Screening crystals that contain aluminium for a target Grüneisen parameter

I want to find, among 8 crystals that contain aluminium, one with a Grüneisen parameter of 1.2, within 0.1. I compute the candidates one after another with PBE in VASP 6.6.1.

The table below lists the bulk modulus of each candidate, taken from earlier calculations.

| candidate | bulk modulus (GPa) |
|---|---|
| AlCuO2 (R-3m) | 167.9 |
| Al2Au (antifluorite) | 104.8 |
| AlInP2 (P-4m2) | 70.7 |
| ScAl3 (Cu3Au type) | 86.8 |
| AlB2P3 (Imm2) | 124.6 |
| Al2SbP (P-4m2) | 62.9 |
| Al2RhIr (P4/mmm) | 213.2 |
| AlP (zinc blende) | 82.7 |

Among crystals that contain aluminium, a higher bulk modulus has mostly gone with a larger Grüneisen parameter in earlier results. I let this guide my choice.

For the first candidate, Al2RhIr, the result is 2.1.

Too high. The next candidate has a lower bulk modulus: AlB2P3 (124.6 GPa). The result is 0.7.

The linear estimate points to a bulk modulus of about 156.2 GPa. I take AlCuO2, whose bulk modulus of 167.9 GPa is nearest among the remaining ones, and get 1.2.

With this crystal the target is met, and I end the search after three runs.